The biaxial strain in the (0001) plane needed for a target volume per atom in Zn3AlInO6 (R3m)

The question for this entry: at which biaxial strain in the (0001) plane does the volume per atom of Zn3AlInO6 (R3m) reach 11.611 Å³, within 0.010 Å³? We answer it with r2SCAN calculations in VASP. Only -1, -0.5, 0, +0.5 and +1 % are available as settings for a run.

A first calculation at +0.5 % yields 11.551 Å³. The value so far is too low. Since stretching a crystal usually gives it more volume, the next setting to try is +1 %, which gives 11.617 Å³.

This is close enough to the target of 11.611 Å³, and the search stops after two runs. If we interpolate between the runs, the setting for exactly 11.611 Å³ comes out near +0.955 %.